We look among 10 crystals of space group P4/mmm for one whose Debye temperature is 644 K, to within 20 K. Each candidate is calculated separately with PBE in GPAW 26.7.0. For every candidate, the volume per atom is available from earlier calculations. They are listed below.

| candidate | volume per atom (Å³) |
|---|---|
| ZrTiN2 | 10.97 |
| HfTiN2 | 10.85 |
| TiNbC2 | 10.74 |
| ZnPd | 14.41 |
| TiTaC2 | 10.75 |
| TaW2Mo | 16.47 |
| CuRh | 13.32 |
| KNaH2 | 18.76 |
| AgPt | 16.53 |
| TaCu | 15.19 |

Earlier results on crystals of space group P4/mmm link the two properties. Where the volume per atom is larger, the Debye temperature is mostly lower, and this guides which candidate to try.

TaCu first. Its Debye temperature is 276 K. Too low, so we go to a smaller volume per atom: TiNbC2 (10.74 Å³), which gives 855 K. A linear estimate puts the required volume per atom at about 12.36 Å³. Among the remaining crystals CuRh, at 13.32 Å³, is nearest. Its result is 323 K. A straight line through the last two results puts the target at a volume per atom of about 11.76 Å³. Of the candidates left, ZrTiN2 comes nearest, at 10.97 Å³, and gives 762 K. So this is where the search stops. Going by the results so far and the rule we used to pick candidates, the crystal we want should have a volume per atom between 10.97 Å³ and 13.32 Å³. None of the untried candidates falls in that range. The closest we got was ZrTiN2's, at 762 K.